Target: a maximum zone-centre phonon frequency without LO shift of 324.5 cm⁻¹ for HfS2 (CdI2 type), within 0.7 cm⁻¹. Setting varied: biaxial strain in the (0001) plane. Method: PBE+D3(BJ) in VASP. Keep in mind that the calculations are available at 0, +0.8, +1.6 and +2.4 % and at no other settings.

Starting at 0 %, we obtain 333.3 cm⁻¹. Starting from an extreme setting, the first result was too high. Settings on that side are exhausted by definition, so we move inward to +0.8 %. The result there is 328.8 cm⁻¹. A linear estimate from the last two runs puts the target near +1.56 %. We run at +1.6 %, the closest available setting, and get 324.2 cm⁻¹. This falls inside the tolerance, so no further runs are needed. In total the search took three runs.